Using share of Cu replaced by Zn to adjust the lattice parameter c of SrCu5 (P6/mmm)

The goal is a lattice parameter c of 4.0298 Å for SrCu5 (P6/mmm), with a tolerance of 0.0080 Å. We vary the share of Cu replaced by Zn and calculate each case with PBEsol in VASP. Only a fixed set of settings can be run: 0, 40, 60, 80 and 100 %.

We start at 100 %. The result is 4.1880 Å. The first setting tried was the outermost one available. The value it produced was too high. Only one direction is left open. The next run uses 80 % and returns 4.1550 Å. Drawing a straight line through the last two results, we expect the target near 4 %. We run at 0 %, the closest setting available, and obtain 3.9576 Å. A straight line through the last two runs reaches the target at about 29 %. The nearest available setting is 40 %, which gives 4.0071 Å. A linear estimate from the last two runs puts the target at about 58 %. The closest setting we can use is 60 %, and it gives 4.0465 Å. The search ends without a match. The results for 40 % and 60 % bracket 4.0298 Å, yet neither falls within the tolerance. We keep 60 % as the closest, at 4.0465 Å. A linear estimate places the target near 52 %.